This search determines the share of Cd replaced by Zn that brings the lattice parameter a of CdO (zinc blende) to 4.78 Å, within 0.03 Å. Calculations use MACE-MPA-0 and are performed in MACE 0.3.16. Runs are available only at the following settings: 0, 25, 50, 75 and 100 %.

Run 1, at 100 %: 4.63 Å.

The initial run, at the outermost available setting, gave a value that is too low. One side of the range is left. 50 % is tried next and yields 4.88 Å.

The last two results, joined by a straight line, put the target near 70 %. The run is made at 75 %, the closest available setting, and gives 4.76 Å.

The tolerance is met. No further runs are made.